# Finding the pressure at which Sc2GeTe2Se2 (Imm2) reaches a target mean nearest-neighbour distance

At which pressure does the mean nearest-neighbour distance of Sc2GeTe2Se2 (Imm2) reach 2.716 Å, within 0.002 Å? We answer this with PBE calculations in Quantum ESPRESSO 7.5. The available settings are 0, 1, 2, 3 and 4 GPa. Runs at any other setting are not possible.

At 4 GPa, the first run gives 2.682 Å. With the value too low, and knowing that pressure usually brings the atoms closer together, we choose 2 GPa. This run gives 2.699 Å.

We draw a straight line through the last two results. It meets the target near 0.0 GPa. We run at 0 GPa, the closest setting, and get 2.715 Å. It is within the tolerance. So three runs were enough to reach the target.